**The band gap across crystals that contain gold: looking for a given value**

The goal is to find which of 15 crystals that contain gold has a band gap of 2.7 eV, within 0.1 eV. The band gap is calculated with HSE06 in VASP 6.6.1, one candidate at a time.

The mean atomic mass does not need to be calculated. The table lists it for every candidate.

```
candidate   structure  mean atomic mass (u)
Au3Sn           Fm-3m                   177
Ga2Au2TeS3         C2                    95
AuPd        CsCl type                   152
GaAuHg2Te4        I-4                   147
Sr2AgAuO4        C2/m                    68
ScInAu2S4      P222_1                    85
ScAuO2           R-3m                    68
Sr2AuAs       Heusler                   112
Ca2AuAs       Heusler                    88
AlAuS2           P3m1                    72
AlGaAu2Se4        I-4                   101
ScAuS2           R-3m                    77
AlAuTe2         I-42d                   120
NbAu3Te3Se        R3m                   143
NaSr2AuO4      P4/mmm                    57
```

Earlier results for crystals that contain gold show a trend. Those with a higher mean atomic mass mostly have a smaller band gap. We use this to guide the choice.

I started with AlAuS2. The calculation gives 2.2 eV. This result is too low. So the next candidate should have a lower mean atomic mass. I chose NaSr2AuO4, with a mean atomic mass of 57 u. It gives 3.2 eV. This is too high. The next choice is Sr2AgAuO4, which has a higher mean atomic mass of 68 u. Its result is 2.7 eV. The result lies within the tolerance. This crystal is the answer, found after three runs.